## Adjusting pressure to set the mean nearest-neighbour distance of WCS (C2/m)

Calculations with PBE in VASP were used to find the pressure at which the mean nearest-neighbour distance of WCS (C2/m) came to 2.0538 Å, to within 0.0010 Å. Runs were available for 0, 2.5, 5, 7.5 and 10 GPa, and only for these.

A first run was made at 0 GPa. It gave 2.0745 Å. 5 GPa was run next and gave 2.0648 Å. It lay on the side indicated by physics, since pressure usually brings the atoms closer together and the value so far had been too high. The straight line through the last two points crossed the target at about 10.7 GPa. At 10 GPa, the nearest setting, the result was 2.0538 Å. Since this met the target within the tolerance, the search was complete after three runs.